**Finding the strain along [111] under uniaxial stress that gives TiAlMo6 (Pm-3) a target mean nearest-neighbour distance**

At which strain along [111] under uniaxial stress does the mean nearest-neighbour distance of TiAlMo6 (Pm-3) reach 2.5943 Å, within 0.0009 Å? We answer this with EAM calculations in LAMMPS. We can only run the calculation at the following settings: -3, -1.5, 0, +1.5 and +3 %.

We begin with -1.5 %, which gives 2.6030 Å.

The current value is too high, and since stretching a crystal usually moves its atoms apart, we choose -3 % for the next run. It yields 2.5947 Å. With this, we are within the tolerance of the target, and no further runs are needed.